# Searching crystals of two elements for a target density

To find a crystal with a density of 9.9 g/cm³ within 0.5 g/cm³ among 11 crystals of two elements, candidates are calculated one after another with PBE in Quantum ESPRESSO. For all candidates, the mean atomic mass is available beforehand:

```
candidate  structure  mean atomic mass (u)
Cu3Pt2        I4/mmm                 116.2
FeRh       CsCl type                  79.4
Fe2O3           R-3c                  31.9
AsTe        P6_3/mmc                 101.3
Si5C3          P-43m                  22.1
FeRu       CsCl type                  78.5
GaP          WC type                  50.3
TaW2           P-3m1                 182.9
Cu3Mo          P-6m2                  71.6
Al6Se7        P2_1/m                  55.0
Ta5W3           P2/m                 182.0
```

For crystals of two elements, earlier results link a higher mean atomic mass with a higher density in most cases, which indicates where to look next.

Al6Se7 comes first and gives 4.2 g/cm³.

With the result below the target, the search moves to a higher mean atomic mass and takes Cu3Pt2 (116.2 u), which gives 14.4 g/cm³.

Following a straight line through the two latest results, the target lies at a mean atomic mass near 89.2 u, so FeRh (79.4 u), the nearest remaining candidate, is tried and gives 9.7 g/cm³.

This is the crystal that matches 9.9 g/cm³, found after three runs.